**The ionisation energy of Li2HCl (R-3m) as a function of thickness of a film with (11-20) faces**

The aim of this series is to determine at which thickness of a film with (11-20) faces the ionisation energy of Li2HCl (R-3m) reaches 5.3 eV, within 0.1 eV. Calculations with r2SCAN+D3(BJ) in VASP are used to answer this. The geometries were not relaxed in the present calculations. They had been relaxed earlier with r2SCAN. Runs are possible at 5, 8.3, 11.6 and 15 Å and at no other settings.

The initial run was made at 15 Å and produced 5.7 eV.

The first run used the setting at one end of the range, and its value came out too high. That leaves only the settings on one side, so 8.3 Å is tried next. It gives 5.5 eV.

The direction of the last step was correct, but its size was not sufficient. Proceeding further to 5 Å gave 5.3 eV.

The search is therefore complete, having required three runs in total.

The table below gives the complete record of runs, arranged in the order in which they were made.

```
thickness (Å)  ionisation energy (eV)
15                                5.7
8.3                               5.5
5                                 5.3
```